The lattice parameter c of Cd4SnTe2S3 (I4mm) was calculated with the unnamed code at the PBE level for several values of the pressure, until a value of 28.43 Å was reached within 0.01 Å. No runs are possible at settings other than 0, 0.5, 1 and 1.5 GPa.

A first run at 1 GPa gave 28.52 Å.

The value obtained so far was too high. Since pressure usually shortens the lattice parameters, the search moved to 1.5 GPa, which gave 28.43 Å. The target of 28.43 Å is thus met within the tolerance, and the search was concluded after two runs.